# Setting the maximum zone-centre phonon frequency without LO shift of Hg2SeS (P3m1) through the choice of biaxial strain in the (0001) plane

Calculations with SevenNet-0 in SevenNet determine at which biaxial strain in the (0001) plane the maximum zone-centre phonon frequency without LO shift of Hg2SeS (P3m1) reaches 226.0 cm⁻¹ within 0.7 cm⁻¹. Computations were restricted to -3, -2, -1 and 0 %.

At −2 %, the first run yields 231.1 cm⁻¹. Too high, but with one run the direction is unknown. A second run at 0 % gives 222.4 cm⁻¹.

A linear estimate from the last two runs puts the target at about −0.8 %. The nearest setting available is −1 %, which gives 226.5 cm⁻¹. This lies within tolerance, so the search stops after three runs.